At which thickness of a film with (100) faces does the surface energy of Si2GeC (Pmn2_1) come to 0.407 J/m², within 0.010 J/m²? Calculations with PBE in VASP give the answer. Results can be looked up for the settings 6.7, 8.4, 10 and 11.7 Å, but not for any intermediate setting.

At 6.7 Å, the first run gives 0.643 J/m².

The first run was made at an extreme setting, and the result was above the target. Only one side of the range is left to try. With 8.4 Å the value is 0.574 J/m².

The value moved toward the target, though not far enough. A run further on, at 10 Å, gives 0.454 J/m².

We are closer but not yet there, so the next run goes further, to 11.7 Å, and gives 0.412 J/m².

With this result the target of 0.407 J/m² is met, and the search ends.